Which of 12 crystals that contain copper has a volume per atom of 13.6 Å³ within 0.5 Å³? Candidates calculated in turn with MACE-MPA-0 using MACE.

Table of candidates with mean atomic mass, known in advance:

\begin{tabular}{lr}
\hline
candidate & mean atomic mass (u) \\
\hline
MgCu3O4 (Amm2) & 35 \\
Zn3Cu2O5 (R3m) & 40 \\
CuRh2Te4 (spinel) & 111 \\
CaCu2P2 (I4/mmm) & 46 \\
Al3GaCu4O8 (P-3m1) & 33 \\
Cu6PtRh (P-6m2) & 85 \\
CsCuCl2 (P4/nmm) & 67 \\
CeCu2Si2 (I4/mmm) & 65 \\
Ni2CuO3 (Cmmm) & 38 \\
Co3NiCu4 (P4/mmm) & 61 \\
AlNiCu (Pmmm) & 50 \\
TaNi3CuW (R3m) & 101 \\
\hline
\end{tabular}

Guide for the search: in earlier results for crystals that contain copper, volume per atom mostly rises with mean atomic mass, a higher mean atomic mass going with a larger volume per atom.

Start with Co3NiCu4: 11.5 Å³. To bring the result up, CsCuCl2 is calculated next, with a higher mean atomic mass of 67 u. It gives 28.7 Å³. Linear estimate puts the mean atomic mass at about 62 u, so CeCu2Si2 (65 u) is next. It gives 16.5 Å³. End of search, no crystal found. Bounds on mean atomic mass implied by the results and the guiding rule: 61 u to 65 u. No untried candidate lies inside these bounds. Closest: Co3NiCu4 (11.5 Å³).